# Finding the biaxial strain in the (0001) plane that gives GaP (R-3m) the wanted strain normal to the plane

Goal: find the biaxial strain in the (0001) plane at which the strain normal to the plane of GaP (R-3m) is 0.272 %, give or take 0.060 %. The calculations are done with LDA in GPAW. Only a fixed set of settings is available for runs, namely -1.5, -0.75, +0.75 and +1.5 %.

We start at +1.5 % and get -0.542 %.
The value so far is too low. Since a crystal that is stretched in a plane usually gets thinner across it, the next setting to try is -0.75 %, and it gives 0.292 %.
The target of 0.272 % is met within the tolerance, and the search ends here.
For reference, interpolation between the runs gives about -0.696 % for exactly 0.272 %.